The share of P replaced by As at which the band gap of Cs4Sb3P3 (Cm) reaches 0.386 eV, within 0.006 eV, is determined from calculations with PBE in GPAW 26.7.0. Only the settings 0, 33.3, 66.7 and 100 % could be sampled in the runs.

At 66.7 %, a value of 0.440 eV is obtained. With the value too high and the direction of change not yet known, a second setting, 33.3 %, is tried. This gives 0.469 eV. As the previous change increased the deviation from the target, the next run is carried out at 100 % on the opposite side and gives 0.387 eV. This result meets the target within the tolerance. The search was accordingly concluded, three runs having been made in all.